A refractive index of 2.42, within 0.03, is the target of this search among 13 crystals that contain oxygen. For each candidate, the refractive index is obtained from a separate PBEsol calculation in the unnamed code. The following table lists the band gap of every candidate, as known from earlier calculations.

| candidate | band gap (eV) |
|---|---|
| MgTiO3 (cubic perovskite) | 1.687 |
| BaZnSO (Cmcm) | 2.142 |
| SiPb2O4 (I4/mmm) | 1.377 |
| CaSeO4 (Cmcm) | 3.717 |
| ScGaIn2O6 (P-6m2) | 1.860 |
| AlGaCu2O4 (P2/c) | 1.446 |
| TaNbGa2O8 (P2) | 3.242 |
| LaClO (P4/nmm) | 3.920 |
| CsNbO3 (P4mm) | 1.629 |
| ZrHfSn2O8 (Pmm2) | 2.921 |
| TiSi2GeO8 (C2) | 4.471 |
| TiSnPb2O6 (Fm-3m) | 2.575 |
| Hf2SiSnO8 (I-4m2) | 3.478 |

Earlier results for crystals that contain oxygen show that those with a larger band gap mostly have a lower refractive index. This is used to guide the choice of candidates.

1. The search starts with ScGaIn2O6, which gives 2.16.
2. This result is below the target, so a crystal with a smaller band gap is taken next: AlGaCu2O4, whose band gap is 1.446 eV. It gives 2.43.

This crystal is therefore accepted as the one looked for, and the search is concluded.